This memo records a search among 9 crystals that contain copper for a Young's modulus of 109.26 GPa within 3.00 GPa, calculating one candidate at a time with EAM in LAMMPS 22 Jul 2025.

For each candidate, volume per atom is already available from earlier calculations:

```
candidate         volume per atom (Å³)
NiCu8Ag6Pt (Pm)                   14.2
Co2Cu4Ag (C2/m)                   12.7
Co2NiCu (P4/mmm)                  11.2
CoCu (Pmmn)                       11.5
CoCu3 (I4/mmm)                    11.6
Co2CuAg (Cm)                      13.1
Al6CuAg (P4/mmm)                  16.1
CuPd3 (Cmmm)                      14.1
FeNi2Cu (P2/m)                    11.3
```

The choice of candidate follows a trend seen in earlier results for crystals that contain copper. There, a larger volume per atom mostly comes with a lower Young's modulus. The search starts with Co2NiCu, which gives 181.64 GPa. The last value is too high. Moving to a larger volume per atom, the next candidate is NiCu8Ag6Pt, with 14.2 Å³. It gives 92.36 GPa. The last value is too low. Moving to a smaller volume per atom, the next candidate is Co2CuAg, with 13.1 Å³. It gives 108.71 GPa. This crystal is the one sought. The search is complete.